To find the strain along [100] under uniaxial stress at which the Fermi velocity of FeNiB2 (Amm2) comes to 3.52 ×10⁵ m/s (within 0.01 ×10⁵ m/s), I did a series of PBE calculations with VASP. Keep in mind that the calculations can only be done at -1.5, -0.75, 0, +0.75 and +1.5 %.

Starting at 0 %, the calculation gave 3.45 ×10⁵ m/s. It came out too low. To find out which way to go, I ran -1.5 % as well and got 3.52 ×10⁵ m/s. With that, the target of 3.52 ×10⁵ m/s is met within the tolerance, and the search is done.